At what strain along [11-20] under uniaxial stress does the mean nearest-neighbour distance of HfTi2Nb2N5 (R3m) reach 2.1542 Å, within 0.0009 Å? Calculations with PBEsol in VASP 6.6.1 answer the question. Runs were possible at a fixed set of values, namely -3, -2, -1 and 0 %.

A first run at 0 % returns 2.1607 Å. A known effect guides the next step: stretching a crystal usually moves its atoms apart. The value so far is too high. So the search moves to -2 %. That run gives 2.1486 Å.

The last two runs define a straight line. It hits the target at roughly -1.1 %. At -1 %, the nearest setting, the value is 2.1545 Å. That counts as a match for 2.1542 Å. The search stops after three runs.

Here are all the runs, in the order they were carried out.

| strain (%) | mean nearest-neighbour distance (Å) |
|---|---|
| 0 | 2.1607 |
| -2 | 2.1486 |
| -1 | 2.1545 |